The target is a density of 8.66 g/cm³, with a tolerance of 0.20 g/cm³. We compute candidates from 8 crystals of two elements one after the other, using PBE in VASP. Each candidate comes with a known mean atomic mass, as listed here:

| candidate | mean atomic mass (u) |
|---|---|
| GaN (zinc blende) | 41.87 |
| ZrAl2 (Fddd) | 48.40 |
| SrC2 (C2/c) | 37.21 |
| BiSb (NiAs type) | 165.37 |
| NbAl (R-3m) | 59.94 |
| Sn3N4 (P31c) | 58.88 |
| CuSe (Cmcm) | 71.26 |
| Ta2W (CdI2 type) | 181.91 |

The choice follows a trend seen in earlier results for crystals of two elements. Those with a higher mean atomic mass mostly also have a higher density.

For SrC2, the first candidate, we obtain a density of 3.15 g/cm³.

To raise the result, we pick CuSe, whose mean atomic mass is higher at 71.26 u. The calculation gives 5.84 g/cm³.

The result lies below the target. We move to a higher mean atomic mass and choose BiSb (165.37 u), which yields 8.27 g/cm³.

A linear estimate from the last two results places the target near a mean atomic mass of 180.47 u. We take Ta2W, the closest remaining candidate at 181.91 u, and obtain 17.31 g/cm³.

We end the search after four runs with no crystal found. Applied to the values obtained, the rule that guides the search requires a mean atomic mass between 165.37 u and 181.91 u. All untried candidates lie outside this window. The closest value is BiSb's, 8.27 g/cm³.